Which of the crystals of three elements has the wanted minimum direct gap

There are 17 crystals of three elements to choose from, and the goal is a minimum direct gap of 1.00 eV within 0.10 eV. Candidates are calculated in turn with LDA in CP2K. All geometries come from an earlier relaxation with HSE06.

The mean atomic mass is already known for every candidate and is listed below.

```
candidate  structure  mean atomic mass (u)
GaAlSb2        I-42d                    85
Zn2HgS3           P1                    71
InBiO3           R3c                    74
MgNiO3           R-3                    26
Mg6Te5Se        C2/m                    72
CdSiP2         I-42d                    51
ZrZnN2          P3m1                    46
HC2N3         Cmc2_1                    11
ScGaO3        Pmn2_1                    33
MgHgTe2        I-42d                   120
YScO3         Pmn2_1                    36
Zn3HgS4         P3m1                    66
Bi2SO2          Pnnm                    96
LaBiO4          C2/c                    69
Zn2HgSe3          P1                    95
Ga2In3P5       I-4m2                    64
BiFeO3           R3c                    63
```

Among crystals of three elements, a higher mean atomic mass has mostly gone with a smaller minimum direct gap in earlier results, so the next candidate is chosen accordingly.

The first candidate is Mg6Te5Se, with a minimum direct gap of 0.20 eV.

Since the value falls short, a candidate with a lower mean atomic mass comes next. That is CdSiP2 (51 u), which gives 1.28 eV.

A straight line through the last two results puts the target at a mean atomic mass of about 56 u. Of the remaining candidates, BiFeO3 comes closest with 63 u, and it gives 1.00 eV.

With this result inside the tolerance, the search is complete after three runs.